### Setting the density of Al3Rh2Ir (C2/m) by varying the biaxial strain in the (001) plane

At which biaxial strain in the (001) plane does the density of Al3Rh2Ir (C2/m) reach 9.920 g/cm³, within 0.020 g/cm³? Runs with PET-OMat-S in UPET answer this. The choice is limited to -3.6, -2.4, -1.2 and 0 %, since calculations are possible at these settings and at no others.

Starting at 0 %, the result is 9.761 g/cm³. It is known that stretching a crystal usually lowers its density. Because the current value is too low, the next run used -2.4 % and obtained 10.061 g/cm³. A straight line through the last two runs reaches the target at about -1.3 %. The nearest available setting, -1.2 %, gives 9.908 g/cm³. This is within the tolerance. The search is complete after three runs.